Which strain along [11-20] under uniaxial stress brings the volume per atom of IrRu5 (R32) to 13.52 Å³ within 0.01 Å³? r2SCAN runs in VASP 6.6.1 decide it. Choice of setting is restricted to -3, -2, -1 and 0 %.

The first setting, 0 %, gives 13.66 Å³. The result so far is too high, and stretching a crystal usually gives it more volume. -1 % is therefore next and gives 13.59 Å³. A straight line through the last two results points to about -2.0 %. -2 % is the nearest setting and gives 13.52 Å³. This is within tolerance, and the search ends after three runs.